The aim is to find, among 11 crystals of space group P4/mmm, a crystal whose maximum zone-centre phonon frequency without LO shift is 396.2 cm⁻¹ to within 10.0 cm⁻¹. The maximum zone-centre phonon frequency without LO shift was computed with PW91 in VASP, one candidate at a time.

From earlier calculations, the mean nearest-neighbour distance of each candidate is known. We list these values here.

```
candidate  mean nearest-neighbour distance (Å)
Be2PtRu                                   2.42
TaRu                                      2.76
Nb2CuRu                                   2.75
RuW                                       2.76
Nb3W                                      2.84
NbRu                                      2.77
RuMo                                      2.75
Al2CuRu                                   2.59
ScAlN2                                    2.16
Ti2CuRu                                   2.66
ScInN2                                    2.30
```

The choice is guided by earlier results for crystals of space group P4/mmm: those with a larger mean nearest-neighbour distance mostly have a lower maximum zone-centre phonon frequency without LO shift.

Starting with ScInN2, we obtain a maximum zone-centre phonon frequency without LO shift of 493.9 cm⁻¹.

This is too high, so the next candidate should have a larger mean nearest-neighbour distance. We chose Al2CuRu, with a mean nearest-neighbour distance of 2.59 Å, which gives 394.8 cm⁻¹.

The target of 396.2 cm⁻¹ is met by Al2CuRu, with 394.8 cm⁻¹. The search needed two runs.